### Finding the biaxial strain in the (010) plane that gives TaNbN2 (Cm) a chosen density

At which biaxial strain in the (010) plane does the density of TaNbN2 (Cm) reach 9.83 g/cm³, to within 0.01 g/cm³? Calculations with r2SCAN in VASP are used to find out. Only the settings -3, -2, -1 and 0 % are available for calculation.

The search starts at -3 %. The result there is 9.89 g/cm³.
So far the result is too high. Given that stretching a crystal usually lowers its density, the setting on the side indicated is -2 %, and it yields 9.83 g/cm³.
Since this is close enough to 9.83 g/cm³, the search ends at this point.